Biaxial strain in the (100) plane required for a given mean nearest-neighbour distance of Ba2TiSnO6 (P4/mmm)

The objective is a mean nearest-neighbour distance of 2.1748 Å for Ba2TiSnO6 (P4/mmm), to within 0.0009 Å, by adjusting the biaxial strain in the (100) plane. Each run is a rigid-ion Morse calculation in LAMMPS. Calculations are available only at the following settings: -1, 0, +1 and +2 %.

The starting point is 0 %. The result there is 2.1731 Å. With the result too low, the next setting is chosen on the side indicated by physics: stretching a crystal usually moves its atoms apart. The run at +1 % returns 2.1777 Å. No setting is found. The target of 2.1748 Å falls between the results of 0 % and +1 %, which are adjacent settings, and neither is within the tolerance. The result for 0 %, 2.1731 Å, is the closer of the two. Linear interpolation gives about +0.4 % as the setting that would meet the target.